Finding the biaxial strain in the (001) plane that gives Y2CdS4 (spinel) the wanted in-plane stress

Task: find the biaxial strain in the (001) plane at which the in-plane stress of Y2CdS4 (spinel) reaches 1.2 GPa, within 0.2 GPa. We answer this with PET-OMat-S calculations in UPET. Pick the setting from this list: -3, -1.5, +1.5 and +3 %. Other values cannot be run.

At -1.5 %, the first run gives -1.1 GPa.

So far the result is too low. We use a known fact here: more stretching needs more tensile stress. This points to +1.5 %, which gives 1.1 GPa.

That meets the target of 1.2 GPa. No more runs are needed.